**MgZn3Se2S2 (P3m1): reaching a set mean nearest-neighbour distance by adjusting pressure**

The aim of this search is the pressure that brings the mean nearest-neighbour distance of MgZn3Se2S2 (P3m1) to 2.344 Å within 0.004 Å. All runs use PBEsol in Quantum ESPRESSO 7.5. Runs are possible only at 0, 2, 4 and 8 GPa, so the answer has to come from these settings.

At 0 GPa I get 2.365 Å. The value so far was too high. Since pressure usually brings the atoms closer together, I moved to 4 GPa, on the side this points to, and obtained 2.325 Å.

The linear estimate from the last two runs is about 2.1 GPa. At 2 GPa, the nearest setting I can use, the result is 2.344 Å. Since this is within the tolerance, no further runs were needed.

The runs described in this report are summarised below in the order they were made.

```
pressure (GPa)  mean nearest-neighbour distance (Å)
0                                             2.365
4                                             2.325
2                                             2.344
```